# Selecting among crystals that contain tin by mean nearest-neighbour distance

Which of 16 crystals that contain tin has a mean nearest-neighbour distance of 2.90 Å, within 0.04 Å? We answer this by calculating the mean nearest-neighbour distance of one candidate after another with r2SCAN+D3(BJ) in VASP 6.6.1.

Below, each candidate is listed with its known mean atomic mass.

\begin{tabular}{lrr}
\hline
candidate & structure & mean atomic mass (u) \\
\hline
Ge3Sn & P3m1 & 84 \\
SnSe2 & R3m & 92 \\
ZnGa2SnO6 & P-6m2 & 42 \\
Sn3Se2S4 & Cm & 71 \\
TaReSn2S8 & Pmm2 & 72 \\
SnSeS & P-3m1 & 77 \\
SnS2 & Fd-3m & 61 \\
ZnCu2SnO4 & P4mm & 47 \\
Sn3Se2S4 & C2/m & 71 \\
Sn2H2O3 & R-3 & 41 \\
SnTeSe & P6\_3mc & 108 \\
GeSnSe2S2 & P3m1 & 69 \\
SnTeS & P6\_3mc & 93 \\
Mg2CdSn5O8 & Pm & 55 \\
SnTe2 & R-3m & 125 \\
ZnCdSn2O4 & P4mm & 60 \\
\hline
\end{tabular}

Earlier results for crystals that contain tin show that those with a higher mean atomic mass mostly have a larger mean nearest-neighbour distance. This guides the choice of candidates.

The first candidate is GeSnSe2S2, with a calculated mean nearest-neighbour distance of 2.55 Å.

Since the result falls short of the target, the next candidate has a higher mean atomic mass. This is SnTeS (93 u), which gives 2.78 Å.

Drawing a straight line through the last two points gives a mean atomic mass of about 106 u for the target. SnTeSe, with 108 u, is the nearest of those left and gives 2.91 Å.

SnTeSe meets the target with 2.91 Å, after three runs.